Crystals that contain hafnium: selection by bulk modulus

Among 12 crystals that contain hafnium, a crystal is sought whose bulk modulus equals 129 GPa, within 4 GPa. Each candidate is calculated in turn with MACE-MPA-0 in MACE.

Values of the volume per atom, taken from earlier calculations, are shown for every candidate in the table.

| candidate | volume per atom (Å³) |
|---|---|
| Hf3WMo2N6 (P3) | 11.53 |
| HfTaNb4N6 (P3m1) | 11.05 |
| ZrHf2NiSi4 (Pm) | 16.24 |
| Hf3Cr2Al3 (P6_3/mcm) | 16.91 |
| Hf3Sn3N8 (Imm2) | 13.35 |
| Hf2TiCrN4 (P2/m) | 10.42 |
| HfC (P6_3/mmc) | 14.25 |
| BaZrHfSnO6 (R3m) | 15.21 |
| Sr2HfTiO6 (P4/m) | 13.10 |
| CaHfO3 (cubic perovskite) | 13.81 |
| Hf2W (Fmmm) | 19.76 |
| HfTaSi2Ge2 (C2) | 16.05 |

Previous results show a trend within crystals that contain hafnium: a larger volume per atom mostly goes with a lower bulk modulus. The search uses this to choose.

For the first candidate, CaHfO3, the bulk modulus comes out as 171 GPa.

Because the last result is too high, BaZrHfSnO6 is chosen next for its larger volume per atom, 15.21 Å³. It yields 130 GPa.

The result matches the target of 129 GPa within the tolerance, so this is the crystal that was looked for.